Among 12 crystals of the CsCl type, we search for one with a density of 10.54 g/cm³ within 0.40 g/cm³, calculating each candidate separately with PBEsol in Quantum ESPRESSO. For every candidate, the mean atomic mass is known in advance:

| candidate | mean atomic mass (u) |
|---|---|
| YRh | 95.91 |
| TaMo | 138.45 |
| LiMn | 30.94 |
| ZrHf | 134.86 |
| ScRh | 73.93 |
| InMo | 105.38 |
| YZn | 77.14 |
| TaRu | 141.01 |
| MgCu | 43.93 |
| CsI | 129.91 |
| ScPt | 120.02 |
| CoB | 34.87 |

To guide the choice, we use a trend from earlier results for crystals of the CsCl type: those with a higher mean atomic mass mostly have a higher density.

The first candidate is YRh, whose density comes out as 8.22 g/cm³.

As the value falls short of the target, the next candidate should have a higher mean atomic mass. This is CsI, at 129.91 u, which gives 4.72 g/cm³.

Contrary to expectation, CsI takes us further from the target, a sign that mean atomic mass is not all that counts. We continue searching. To bring the value up, the next candidate has a higher mean atomic mass: TaRu (141.01 u). It returns 15.15 g/cm³.

Drawing a straight line through the last two points suggests a mean atomic mass of roughly 136.10 u. We take ZrHf, with 134.86 u, and obtain 10.40 g/cm³.

This is the crystal we were looking for, so the search ends.